Suppose we need FeCo2Ni (P4/mmm) with a density of 9.202 g/cm³, within 0.020 g/cm³. Which biaxial strain in the (001) plane achieves this? Calculations with SevenNet-0 in SevenNet will tell. Calculations are available only at the following settings: 0, +1.2, +2.4 and +3.6 %.

A first calculation at 0 % returns 9.505 g/cm³.
Recall that stretching a crystal usually lowers its density. The value so far being too high, the next run takes +1.2 %, and the result is 9.426 g/cm³.
Next, a straight line through the two latest points suggests about +4.6 %. The nearest available choice, +3.6 %, yields 9.198 g/cm³.
This is within the tolerance, so the search ends.

Below, the runs just described are set out in the order they were performed.

```
strain (%)  density (g/cm³)
0                     9.505
1.2                   9.426
3.6                   9.198
```